For LiNbO3 (R-3c), we look for the biaxial strain in the (0001) plane at which the mean nearest-neighbour distance equals 1.931 Å within a tolerance of 0.006 Å. The answer is found by running PET-OMAD-S calculations in UPET at several settings. The settings available for runs are -3, -1.5, 0, +1.5 and +3 %, and each run uses exactly one of them.

A first calculation at 0 % returns 1.967 Å. The value so far was too high, and since stretching a crystal usually moves its atoms apart, the search moved to -3 %, which gave 1.890 Å. According to a linear estimate based on the last two runs, the target is reached at about -1.4 %. The nearest available setting is -1.5 %, where the result is 1.927 Å. That result lies close enough to the target of 1.931 Å, and no further runs were needed.